This entry searches 9 crystals of four elements for one with a net spin moment per atom of 1.13 μB, allowing 0.05 μB. I calculate candidates in turn with AM05, using VASP. Before these calculations, all structures were relaxed with PBE.

For each candidate, the table below lists the density of states at the Fermi level from earlier calculations.

| candidate | DOS at the Fermi level (states/eV per atom) |
|---|---|
| Ba2ZrMnO6 (P4/mmm) | 0.17 |
| Mn6GaAuC2 (P4/mmm) | 0.62 |
| Ba2MnSnO6 (P4/mmm) | 0.19 |
| AlInCo2Cu2 (P-6m2) | 0.63 |
| Ba2TiMnO6 (P4/mmm) | 0.15 |
| Ba2HfMnO6 (P4/mmm) | 0.17 |
| Mn6InAuC2 (P4/mmm) | 0.72 |
| GaInCo2Cu2 (P-6m2) | 0.69 |
| InTlCo2Cu2 (P-6m2) | 0.80 |

Earlier results for crystals of four elements show that those with a higher density of states at the Fermi level mostly have a larger net spin moment per atom. This guides the choice of the next candidate.

First candidate: Ba2HfMnO6, with a net spin moment per atom of 0.30 μB.

Below target. The next choice is Mn6GaAuC2, with a higher density of states at the Fermi level of 0.62 states/eV per atom, giving 1.44 μB.

Above target. The next choice is Ba2MnSnO6, with a lower density of states at the Fermi level of 0.19 states/eV per atom, giving 0.30 μB.

Summary after three runs: the search found no crystal. With 1.13 μB as the target, the search rule and the results in hand place the wanted density of states at the Fermi level between 0.19 states/eV per atom and 0.62 states/eV per atom, and no remaining candidate has a value there. The closest result was 1.44 μB, for Mn6GaAuC2.